**A search over crystals of space group R3c for a given band gap**

The question here is which of 8 crystals of space group R3c has a band gap of 0.9 eV, within 0.1 eV. The band gap is calculated with AM05 in VASP, one candidate at a time. I should mention that the geometries were relaxed with PBE before these calculations were done. Below, each candidate is listed with its mean atomic mass, which was known beforehand.

| candidate | mean atomic mass (u) |
|---|---|
| LiTaO3 | 47.2 |
| Ag3PSe3 | 84.5 |
| Ag3SbSe3 | 97.5 |
| Ag3AsSe3 | 90.8 |
| ScAlO3 | 24.0 |
| Ag3BiSe3 | 109.9 |
| LiNbO3 | 29.6 |
| NaNbO3 | 32.8 |

What helps here is that, for crystals of space group R3c, earlier results show a higher mean atomic mass mostly going with a smaller band gap. I picked candidates on that basis. The first calculation, for NaNbO3, gave 2.8 eV. The result lies above the target. The next candidate was Ag3PSe3, with a higher mean atomic mass of 84.5 u, and it gave 0.9 eV. That matches the target of 0.9 eV within the tolerance, so this is the crystal I was looking for. It took two runs to find it.